Finding the strain along [001] under uniaxial stress that gives Si14GeSn (P-42m) the right minimum direct gap

To settle which strain along [001] under uniaxial stress yields a minimum direct gap of 0.32 eV for Si14GeSn (P-42m), within 0.01 eV, a series of PBE calculations was run in GPAW 26.7.0. All values refer to crystal structures that were relaxed beforehand with r2SCAN. Runs are available at 0, +1.5, +3 and +4.5 % and at no other settings.

At +1.5 %, the opening run comes out at 0.28 eV. Since the value is too low and the direction is not yet known, a second run is made at +4.5 %. It yields 0.18 eV. On a linear estimate, the target lies at about +0.3 %. The nearest setting that can be used is 0 %, and it gives 0.32 eV. With that, the target of 0.32 eV is met within the tolerance, and three runs turned out to be enough.